**Which biaxial strain in the (001) plane brings Hg3Pb2S5 (I-4m2) to the desired volume per atom**

I looked for the biaxial strain in the (001) plane at which Hg3Pb2S5 (I-4m2) has a volume per atom of 29.83 Å³, allowing 0.03 Å³ either way, using PET-OMat-S in UPET. Runs are possible only at the following settings: -3, -2, -1 and 0 %.

The first run, at -1 %, gave 30.27 Å³. With the result too high, I relied on the fact that stretching a crystal usually gives it more volume. That points towards -3 %, which gave 29.84 Å³. As this is within the tolerance, no further runs were needed. The search took two runs in total.